Which share of In replaced by Al gives In5Sb2P3 (Cm) a lattice parameter b of 4.053 Å? The tolerance is 0.010 Å. Runs with PET-MAD-S 1.6 in UPET settle this. Runs are available only at the following settings: 0, 40, 60, 80 and 100 %.

Run one is at 40 %. It gives 4.219 Å. The value is too high. One run gives no direction. The second run, at 80 %, yields 4.116 Å. The last step fell short. Going on to 100 % gives 4.048 Å. The result matches the target of 4.053 Å within the tolerance. The search stops after three runs. Interpolating between the runs gives about 98.5 % for exactly 4.053 Å.